The question is which pressure brings the elastic constant C11 of AuSb2 (Pa-3) to 150.5 GPa within 2.0 GPa. I calculate this with PBEsol in VASP 6.6.1. Runs were possible only at 0, 2, 4 and 8 GPa, so the answer is limited to these settings.

At 0 GPa, the first result is 137.7 GPa.

The first run uses the setting at one end of the range and gives a value that is too low. Only settings on one side remain, so 2 GPa comes next. It gives 150.9 GPa.

That is close enough to the target of 150.5 GPa, and the search ends here.

Between the runs, interpolation gives about 1.94 GPa for exactly 150.5 GPa.